Using r2SCAN+D3(BJ) in VASP, we went through 12 sheets that contain iodine one candidate at a time, looking for one with an electron affinity of 3.84 eV, within 0.07 eV. For reference, the table below lists the band gap of each candidate, taken from earlier calculations.

\begin{tabular}{lrr}
\hline
candidate & form & band gap (eV) \\
\hline
ZrIN & single layer & 1.77 \\
MgI2 & single layer & 4.26 \\
SnPbI6 & 2 layers & 1.07 \\
LaIO & single layer & 3.95 \\
LaI3 & single layer & 3.59 \\
BiI3 & single layer & 2.92 \\
CuI & 5 layers & 2.16 \\
SbI3 & single layer & 2.45 \\
MgZnI4 & single layer & 2.53 \\
SbAsI6 & single layer & 2.28 \\
BiSbI6 & 3 layers & 2.30 \\
BiSbS2I2 & 2 layers & 1.94 \\
\hline
\end{tabular}

In earlier results for sheets that contain iodine, candidates with a larger band gap mostly had a smaller electron affinity, so we let the band gap steer the search.

First in line is ZrIN. Its electron affinity is 4.42 eV. The result exceeds the target, which points to a larger band gap. We therefore take SbI3 (2.45 eV) and obtain 3.86 eV. With 3.86 eV, SbI3 lies close enough to 3.84 eV, and the search ends after two runs.